We look for the thickness of a film with (10-10) faces that brings the band gap of ZnSe (wurtzite) to 1.679 eV. A deviation of 0.030 eV is allowed. The method is PBEsol, in VASP. The available settings are 3.5, 6.9, 10.4 and 13.8 Å, and no others.

First run: 3.5 Å. Result: 2.285 eV.

The first value was too high, and it came from an end setting. Only one direction is open. The next run uses 10.4 Å and gives 1.692 eV. The value lies within the tolerance, so we stop.